As2Te2O (P4/nmm): finding the pressure that gives the wanted lattice parameter a

Here we look for a pressure that brings the lattice parameter a of As2Te2O (P4/nmm) to 3.801 Å. The tolerance is 0.003 Å. The runs use PBE+D3(BJ) in VASP 6.6.1. Pick from 0, 2, 4 and 6 GPa. Those are the only settings we can run.

At 0 GPa, the first run gives 3.869 Å. With the value too high, we look to what we know: pressure usually shortens the lattice parameters. This points to 4 GPa, which gives 3.823 Å.

Using a straight line through the last two runs, we expect the target near 5.9 GPa. The closest setting is 6 GPa, and it gives 3.802 Å. This is close enough to the target of 3.801 Å, and we stop after three runs.

The table below lists all of these runs, in the order they were made.

```
pressure (GPa)  a (Å)
0               3.869
4               3.823
6               3.802
```